For GeSn3O8 (I-42m), we look for the biaxial strain in the (001) plane that gives a band gap of 0.80 eV within 0.04 eV. Each run is a calculation with PBEsol in the unnamed plane-wave code. Calculations can be carried out only at the following settings: -2.4, -1.2, 0, +1.2 and +2.4 %.

Starting at 0 %, the value comes out as 0.99 eV. This lies above the target. A second run at -1.2 % is needed to establish the direction, and it gives 1.15 eV. A linear estimate from the last two runs places the target near +1.4 %. We therefore run at +1.2 %, the closest setting available, and obtain 0.79 eV. This agrees with the target of 0.80 eV within the tolerance, which concludes the search after three runs.